To find the pressure at which KNa2CuO2 (I4mm) has a mean nearest-neighbour distance of 2.0617 Å (within 0.0030 Å), I did a series of LDA runs with CP2K. The calculations can only be run at 0, 4, 8 and 12 GPa.

A first calculation at 0 GPa came out at 2.0675 Å.

So far the value had come out too high. As pressure usually brings the atoms closer together, the sensible next step was 8 GPa, and that run gave 2.0321 Å.

As the target is bracketed by the runs at 0 GPa and 8 GPa, I chose a point in between, 4 GPa, which gave 2.0600 Å.

That falls within the tolerance, so no further runs were needed.